Pressure required for a target density in Co (hcp)

At which pressure does the density of Co (hcp) reach 10.05 g/cm³, within 0.06 g/cm³? Calculations with PET-OMat-S in UPET 0.3.1 answer this. The available settings are limited to 0, 5, 10, 15 and 20 GPa.

At 0 GPa, the first result is 9.07 g/cm³. So far the value was too low. The next setting, 10 GPa, lies on the side indicated by the fact that pressure raises the density. Its result was 10.03 g/cm³. This meets the target of 10.05 g/cm³ within the tolerance, and the search stops after two runs.